## A screen of films with (110) faces for a desired ionisation energy

Calculations with PBEsol in the unnamed code are used to search 11 films with (110) faces for one whose ionisation energy comes to 5.876 eV, allowing a deviation of 0.200 eV, with one candidate calculated at a time.

As a starting point, the table below collects the mean nearest-neighbour distance of each candidate, as obtained in earlier calculations.

| candidate | crystal structure | film | mean nearest-neighbour distance (Å) |
|---|---|---|---|
| AlN(110) | zinc blende | 13.9 Å | 1.86 |
| ScAlN2(110) | P4/mmm | 6.4 Å | 2.06 |
| AlGaInP3(110) | C222_1 | 5.3 Å | 2.36 |
| CuCl(110) | zinc blende | 5.6 Å | 2.24 |
| SiO2(110) | rutile | 11.9 Å | 1.73 |
| Bi2SeO6(110) | Ccce | 8.0 Å | 1.90 |
| SnSeS(110) | – | 8 Å, S at the surface | 2.56 |
| MgF2(110) | rutile | 16.4 Å | 1.97 |
| LaNbO4(110) | C2/c | 4.9 Å | 1.92 |
| K2NaAlF6(110) | Fm-3m | 11.5 Å | 2.03 |
| ScPdSb(110) | half-Heusler | 8.9 Å | 2.64 |

For films with (110) faces, earlier results indicate that a larger mean nearest-neighbour distance mostly comes with a lower ionisation energy. This relation is used to direct the search.

The first candidate is ScPdSb(110), and its ionisation energy is calculated to be 3.883 eV. With the value too low, the next choice is CuCl(110), which has a smaller mean nearest-neighbour distance of 2.24 Å and gives 5.323 eV. Drawing a straight line through the two most recent results places the target near a mean nearest-neighbour distance of 2.09 Å, so ScAlN2(110), the closest of those left at 2.06 Å, is calculated next and yields 3.636 eV. The outcome for ScAlN2(110) goes against the rule of thumb, since it lies further from the target, and so the mean nearest-neighbour distance cannot be all that matters. The search carries on. With the value too low, the next choice is AlN(110), which has a smaller mean nearest-neighbour distance of 1.86 Å and gives 5.685 eV. This is accordingly the crystal that the search set out to find.